For Al2AsP (R3m), the minimum direct gap should reach 1.7 eV, within 0.1 eV. The task is to find the biaxial strain in the (0001) plane at which this happens. Each run is a PBE calculation in FLEUR. These calculations start from structures that had already been relaxed with PBEsol. Results can be computed for 0, +1.2, +2.4 and +3.6 %, but not for any other setting.

The first calculation is at 0 %. The result is 2.2 eV. A value above the target at the end of the range leaves only one direction open. The run with +1.2 % comes next and gives 2.1 eV. The last step was in the right direction. More of the same change is needed. The run at +2.4 % gives 1.8 eV. This value is close enough to 1.7 eV. No further runs are needed.